Crystals that contain rhodium: search for a given Fermi velocity

Among 12 crystals that contain rhodium, we looked for a Fermi velocity of 4.58 ×10⁵ m/s to within 0.10 ×10⁵ m/s, calculating one candidate at a time with LDA in VASP. From earlier calculations we had the following values of mean nearest-neighbour distance for the candidates.

| candidate | structure | mean nearest-neighbour distance (Å) |
|---|---|---|
| CuRh | Cmmm | 2.521 |
| Al2RhRu | P4/mmm | 2.557 |
| MgRh | CsCl type | 2.643 |
| PtRhMo2 | Pmm2 | 2.700 |
| CuRh2 | I4/mmm | 2.597 |
| CoRh | Cmmm | 2.489 |
| Al2RhIr | Heusler | 2.569 |
| PtRh3 | I4/mmm | 2.680 |
| RhRu | P3m1 | 2.615 |
| YRh | CsCl type | 2.904 |
| CuRh | WC type | 2.591 |
| TiRh | P4/nmm | 2.498 |

The choice followed earlier results for crystals that contain rhodium, in which a larger mean nearest-neighbour distance was mostly accompanied by a higher Fermi velocity. For PtRhMo2, the first candidate, the result was 5.38 ×10⁵ m/s. The value was above the target. We moved to a smaller mean nearest-neighbour distance and took RhRu (2.615 Å), which gave 4.88 ×10⁵ m/s. The last two results, on a straight line, pointed to a mean nearest-neighbour distance of about 2.564 Å. Among those left, Al2RhIr (2.569 Å) was nearest. Its result was 4.52 ×10⁵ m/s. The result was within the tolerance, and the search ended with this crystal.